**Finding the pressure that gives KSbF6 (P4_2/mcm) a chosen mean nearest-neighbour distance**

The mean nearest-neighbour distance of KSbF6 (P4_2/mcm) is to be brought to 2.001 Å, within 0.003 Å, by a suitable choice of pressure. The calculations use WC in SIESTA 5.4.2. Calculations can be run only at the settings 0, 2.5, 5 and 10 GPa, so the answer has to be taken from among these values.

A first run is made at 0 GPa. It gives 2.025 Å. Here the value is too high, and pressure usually brings the atoms closer together. This points to 2.5 GPa as the next setting, which yields 2.001 Å. This meets the target of 2.001 Å within the tolerance, and no further runs are needed.